Among 14 crystals that contain phosphorus, one was sought with a band gap of 1.246 eV, within 0.050 eV. The PBE+D3(BJ) calculations, run in Quantum ESPRESSO 7.5, took one candidate at a time. Before these calculations, the crystal structures had been relaxed with PBE. The mean atomic mass was already known for every candidate, as the table below lists.

```
candidate,structure,mean atomic mass (u)
GaInP2,P3m1,62
GaInSbP,R3m,84
In2AsP,R3m,84
Al2AsP,P-4m2,40
Al4Sb3As3P4,R3m,59
GaInP2,R3m,62
Ga2AsP,P2_1/m,61
InP,zinc blende,73
Al2In2AsP3,Fmm2,56
In4As3P,P-43m,89
Bi4PClO4,C2/m,97
In5Sb4P,R3m,109
Al3GaSb2P2,P-4m2,57
Al6Sb2AsP3,C2,48
```

For crystals that contain phosphorus, earlier results suggested that a higher mean atomic mass usually meant a smaller band gap, so the search followed that lead.

1. The calculation for Ga2AsP, the first candidate, gave 0.442 eV.
2. That was too low, so the next candidate had a lower mean atomic mass: Al2AsP, with 40 u. It gave 1.267 eV.

Al2AsP met the target with 1.267 eV, after two runs.